## Which of the crystals that contain hafnium has the required bulk modulus

Using PET-MAD-S 1.6 in UPET 0.3.1, we calculate the bulk modulus of 11 crystals that contain hafnium one by one until we find a value within 5.00 GPa of 246.12 GPa.

From earlier calculations, the mean nearest-neighbour distance of each candidate is already known:

```
candidate,mean nearest-neighbour distance (Å)
HfWSi4Sn2O16 (P-4m2),1.70
HfTa4C5 (C2/m),2.23
Hf2MoCN2 (P3m1),2.19
ZrHf2NbN4 (P-6m2),2.24
ZrHfTaSi (Pm),2.69
HfNb3N4 (P-6m2),2.21
HfTaSi (Pnma),2.64
HfV3N4 (R-3m),2.10
Hf3TiAl2C2 (P-3m1),2.39
ZrHf5C2N4 (C2/m),2.26
HfWO4 (P4/mmm),2.14
```

In earlier results for crystals that contain hafnium, candidates with a larger mean nearest-neighbour distance mostly showed a lower bulk modulus. That trend guides the selection here.

1. The first candidate is ZrHfTaSi, and its bulk modulus comes out at 131.11 GPa.
2. To bring the value up toward the target, we try a smaller mean nearest-neighbour distance. HfV3N4, at 2.10 Å, gives 256.05 GPa.
3. According to a straight line through the two most recent results, the target corresponds to a mean nearest-neighbour distance of about 2.15 Å. The candidate closest to this value is HfWO4, with 2.14 Å, and it produces 274.42 GPa.
4. The result for HfWO4 moved away from the target, against the rule of thumb, so mean nearest-neighbour distance is not all that counts. The search continues. Since the value is too high, the next choice is ZrHf2NbN4, whose mean nearest-neighbour distance of 2.24 Å is larger. It yields 230.93 GPa.
5. The last two results, joined by a straight line, indicate a mean nearest-neighbour distance of about 2.21 Å. The next candidate is therefore HfNb3N4, whose mean nearest-neighbour distance of 2.21 Å is closest, and the calculation gives 247.63 GPa.

That meets the requirement, and this crystal is the one the search was after. The search took five runs.